**Crystals of space group Cmcm: a search on volume per atom**

Question: which of 15 crystals of space group Cmcm has a volume per atom of 13.5 Å³, within 0.8 Å³? We calculate the volume per atom one candidate at a time, using r2SCAN in GPAW.

Each candidate comes with a known mean atomic mass, shown here.

| candidate | mean atomic mass (u) |
|---|---|
| Ag2Se | 98 |
| KAuSe | 105 |
| TlCu2Br3 | 95 |
| CuSe | 71 |
| SiGe3 | 61 |
| CuAgS | 68 |
| RbAuSe | 120 |
| Ti3Sn | 66 |
| YRe2SiC | 100 |
| HfNi | 119 |
| Cu2O | 48 |
| LiAg | 57 |
| CsAuSe | 136 |
| AlNi | 43 |
| TiCu2 | 58 |

Earlier results for crystals of space group Cmcm show a trend. Those with a higher mean atomic mass mostly have a larger volume per atom. We use this to guide the choice. The first candidate is HfNi. Its volume per atom comes out as 16.0 Å³. This is too high. So we pick a crystal with a lower mean atomic mass: KAuSe, at 105 u. It gives 29.9 Å³. Against expectation, KAuSe lands further from the target. Other factors besides the mean atomic mass play a role. Since the value is too high, we look for a lower mean atomic mass. AlNi has 43 u. It gives 12.3 Å³. A straight line through the last two results puts the target at a mean atomic mass of about 47 u. Of the remaining candidates, Cu2O comes nearest (48 u). It gives 13.1 Å³. The result is close enough to the target. So this crystal is the one we wanted.